The runs below seek the share of Sb replaced by As at which AlGaIn2Sb4 (R3m) has a lattice parameter a of 7.609 Å, within 0.030 Å. All of them were carried out with PET-OMAD-S in UPET 0.3.1. Calculations in this data set can be run only at 0, 25, 62.5, 75 and 100 %, and no intermediate settings are available.

The search begins at 75 %, where the result is 7.347 Å. The value is below the target. Since one run alone does not tell in which direction to go, a second one follows at 100 %, giving 7.203 Å. A straight line through the last two runs reaches the target at about 30 %. The nearest available setting is 25 %, and the run there gives 7.591 Å. The run at 25 % gives 7.591 Å, which meets the target of 7.609 Å. In all, three runs were needed.